The aim is to find the share of Sn replaced by Si at which SnO2 (rutile) has a volume per atom of 9.5 Å³, within 0.2 Å³. The runs use MACE-MPA-0+D3(BJ) in MACE 0.3.16. Calculations are available only at 0, 25, 50, 75 and 100 %.

The first run is made at 25 %. The result is 11.2 Å³. This is too high. One run does not show which way to go. A second run is made at 75 %. It gives 9.1 Å³. The runs at 25 % and 75 % enclose the target. The next run, at 50 %, gives 10.1 Å³. Between the neighbouring settings 50 % and 75 %, the result crosses the target of 9.5 Å³. Both results remain outside the tolerance. Of the two, 75 % comes closest, with 9.1 Å³. By a straight line, the target would be reached at about 65 %.